The task is to set the thickness of a film with (110) faces so that the ionisation energy of BP (zinc blende) is 5.485 eV, give or take 0.005 eV. We use PBEsol calculations in GPAW. The relaxation of the structures was done beforehand, with PBE. Only the following settings are possible for the runs: 6.4, 11.3, 16.1 and 20.9 Å.

At 11.3 Å, the first run gives 5.557 eV.

That is too high. To find out which way to go, we make a second run at 16.1 Å. The result is 5.499 eV.

The last step went the right way, but not far enough. So we go further, to 20.9 Å. This gives 5.487 eV.

This result is within the tolerance. The search took three runs in total.